# H10C14SNO (P2_1/c): adjusting the pressure to reach a given lattice parameter a

Using the unnamed code and rVV10, we look for the pressure at which the calculated lattice parameter a of H10C14SNO (P2_1/c) equals 5.40 Å, allowing a deviation of 0.01 Å. Keep in mind that runs are available only at 0, 1, 1.5 and 2 GPa, so the answer has to be one of these values.

We begin with a run at 0 GPa, which gives 5.50 Å. Since the value is too high and pressure usually shortens the lattice parameters, there is no need to test settings on the other side. The next run, at 1.5 GPa, produces 5.37 Å.

Fitting a straight line through the last two runs, we expect the target at about 1.15 GPa, so the next run is at 1 GPa, the nearest possible setting. It gives 5.41 Å. This result is within the tolerance, which completes the search.